### Finding the biaxial strain in the (0001) plane for a target band gap in GeC (P3m1)

Target: a band gap of 2.546 eV ± 0.010 eV for GeC (P3m1), by adjusting the biaxial strain in the (0001) plane. Calculations: HSE06@PBE, GPAW. Structures come from an earlier relaxation with r2SCAN. The calculations can be run at -4.5, -3, -1.5 and 0 % and at no other settings.

The first run, at −4.5 %, gives 2.400 eV.
−3 % is tried next and gives 2.547 eV. It was the only direction left, because the first run used an extreme setting and its value was too low.
That is close enough to the target of 2.546 eV, and no further runs are needed.
The runs suggest, by interpolation, that exactly 2.546 eV lies at about −3.01 %.